At which pressure does the density of AlBN2 (Amm2) reach 2.72 g/cm³, within 0.01 g/cm³? This question is answered by calculations with vdW-DF-cx in SIESTA 5.4.2. Each run must use one of the following settings: 0, 1, 2 and 4 GPa.

The run at 0 GPa serves as a starting point and gives 2.67 g/cm³. It is known that pressure raises the density. With the present value too low, the search therefore continues with 1 GPa, and the result is 2.73 g/cm³. With this value the target of 2.72 g/cm³ is met within the tolerance, and the search is finished.